## The strain normal to the plane of CdTiO3 (R-3) as a function of biaxial strain in the (0001) plane

At which biaxial strain in the (0001) plane does the strain normal to the plane of CdTiO3 (R-3) reach −2.2 %, within 0.2 %? Calculations with LDA in CP2K 2026.2 are used to answer this. Calculations are available at -2, -1, +1 and +2 % and at no other settings.

The first run, at +1 %, gives −1.1 %. So far the result is too high. It is known that a crystal that is stretched in a plane usually gets thinner across it, and this points the search toward +2 %. The value there is −2.1 %. With −2.1 % at +2 %, the target of −2.2 % is reached within the tolerance. The search took two runs.